### Which strain along [0001] under uniaxial stress gives InAlN2 (P3m1) the wanted band gap

Search over the strain along [0001] under uniaxial stress for InAlN2 (P3m1), target band gap 1.624 eV, tolerance 0.010 eV. Method HSE06@PBE, program GPAW. The structures used here were first relaxed with PBE. The calculations can be done at 0, +1, +2 and +3 % and at no other settings.

At 0 % the first run gives 1.916 eV.

The starting setting was the end of the available range, and its value was too high. The search can move in one direction only. Next: +2 %, giving 1.728 eV.

Straight-line estimate: +3.1 %. Next run at the nearest available setting, +3 %. Result 1.626 eV.

That meets the target 1.624 eV within tolerance. Search stopped after three runs.